Screening crystals that contain manganese for a set mean nearest-neighbour distance

Here we ask which of 11 crystals that contain manganese comes within 0.02 Å of a mean nearest-neighbour distance of 2.25 Å. Calculations with SevenNet-l3i5 in SevenNet are run for one candidate after another.

We already know the mean atomic mass of all candidates, as the following table shows.

```
candidate   structure  mean atomic mass (u)
Mn3Fe9Co4        Pmmm                  56.4
TiMnCd2O6      P4/mmm                  42.4
Mn2HgIr4Ge       R-3m                 144.0
Mn6GaAuC2      P4/mmm                  62.0
MnS              R-3m                  43.5
Ca2TiMnO6       Fm-3m                  27.9
MnSnO3            R-3                  44.3
Gd2MnFeSi2      P-4m2                  80.2
Mg2TiMnO6      P4/mmm                  24.7
MnCoP           P-62m                  48.3
Mn3Co4Ni         Amm2                  57.4
```

For crystals that contain manganese, earlier results point to a simple trend: the mean atomic mass and the mean nearest-neighbour distance tend to rise together, so a higher mean atomic mass mostly means a larger mean nearest-neighbour distance. That trend guides our choice. Starting with Gd2MnFeSi2, we find a mean nearest-neighbour distance of 2.55 Å. Too high. The next candidate should have a lower mean atomic mass, so we pick TiMnCd2O6, with 42.4 u, and get 2.07 Å. Drawing a straight line through the last two results, we expect the target near a mean atomic mass of 56.6 u. The closest remaining candidate is Mn3Fe9Co4, at 56.4 u, which gives 2.44 Å. Joining the last two results with a straight line points to a mean atomic mass of about 49.2 u. Among the remaining crystals, MnCoP is closest with 48.3 u. It yields 2.26 Å. That makes this crystal the one we wanted, and the search is done.